This part of the data set looks for a crystal among 8 crystals that contain fluorine whose band gap is 2.4 eV, to within 0.2 eV. Candidates are calculated one after the other with PBE+D3(BJ) in Quantum ESPRESSO. For each candidate, the formation energy is already available from earlier calculations and is collected in the table that follows.

| candidate | formation energy (eV/atom) |
|---|---|
| Na2MgF4 (I4/mmm) | −3.090 |
| CaF2 (fluorite) | −4.005 |
| Ba3CdF8 (Pm-3m) | −3.454 |
| HgIF (P-4m2) | −0.960 |
| InAgNF (R3m) | −0.371 |
| LiSbNF (R3m) | −1.103 |
| HgSnF6 (P4/mmm) | −1.905 |
| CdF2 (P-3m1) | −2.130 |

Among crystals that contain fluorine, earlier results indicate that a higher formation energy mostly goes with a smaller band gap, so the search was steered by the formation energy of each candidate.

1. A first calculation, for Na2MgF4, returns 5.9 eV.
2. Since the value lies above the target, the search moves to a higher formation energy and takes LiSbNF (−1.103 eV/atom), which yields 1.4 eV.
3. According to a linear estimate based on the last two results, a formation energy of about −1.545 eV/atom should meet the target. Of the remaining candidates, HgSnF6 lies closest at −1.905 eV/atom, and the calculation returns 0.0 eV.
4. Contrary to the rule of thumb, HgSnF6 took the value further from the target. The formation energy evidently does not decide the outcome by itself, and the search goes on. Since the value lies below the target, the search moves to a lower formation energy and takes CdF2 (−2.130 eV/atom), which yields 2.5 eV.

That result matches the target of 2.4 eV, so this crystal is the one that was sought.